We need the pressure that brings the density of NiIrRu2 (P2/m) to 14.3 g/cm³, within 0.1 g/cm³. Runs are made with PET-OMat-S in UPET 0.3.1. The calculations cover 0, 5, 10 and 20 GPa. No other settings are available.

Start at 20 GPa. Result: 15.0 g/cm³. Current result: too high. From physics, pressure raises the density. So the search moves to 10 GPa. Result: 14.6 g/cm³. The change helped but fell short. A run further out, at 5 GPa, gives 14.3 g/cm³. This is within the tolerance. The search ends after three runs.